# Which of the crystals that contain tin has the wanted formation energy

The task is to find which of 8 crystals that contain tin has a formation energy of −0.3218 eV/atom, within 0.0400 eV/atom. The formation energy is calculated for one candidate at a time with PBE in Quantum ESPRESSO. The following table gives the mean nearest-neighbour distance for each candidate, as obtained in earlier calculations.

```
candidate   structure  mean nearest-neighbour distance (Å)
LiSn             P2/m                               2.9964
V12Si2GeSn       Fm-3                               2.3922
SnPbBi2          P3m1                               3.1594
MgSiGeSnN4         P1                               1.9042
Cd2CuSnO4        Pmm2                               2.0915
SnSiO4       I4_1/amd                               1.7232
Ge5SnPb4        I-4m2                               2.7666
Ge4Sn             R3m                               2.5318
```

For crystals that contain tin, earlier results suggest that the formation energy is mostly higher when the mean nearest-neighbour distance is larger. The choice of candidates follows this trend. For the first candidate, Ge4Sn, the calculation gives 0.0438 eV/atom. That is too high, so the next candidate has a smaller mean nearest-neighbour distance: V12Si2GeSn, with 2.3922 Å. It gives −0.3269 eV/atom. This crystal therefore meets the target of −0.3218 eV/atom, and the search is complete after two runs.